### Dependence of the band gap of BiSCl (Pnma) on pressure

Target: a band gap of 1.663 eV ± 0.010 eV for BiSCl (Pnma). Parameter varied: pressure. Method: LDA, VASP. The structures used here come from an earlier relaxation carried out with r2SCAN+D3(BJ). The available settings are limited to 0, 1.5, 3 and 6 GPa, and each run uses one of these.

First setting: 0 GPa. Result: 1.694 eV.

The first run used an end setting of the range and its result was too high, so only settings on one side remain. The next is 1.5 GPa, which gives 1.628 eV. The target of 1.663 eV falls between the results for 0 GPa and 1.5 GPa, which are neighbouring settings, and no available setting lies between them. Both results miss the tolerance. The better of the two is 0 GPa, with 1.694 eV, and a straight-line estimate puts the target at about 0.7 GPa.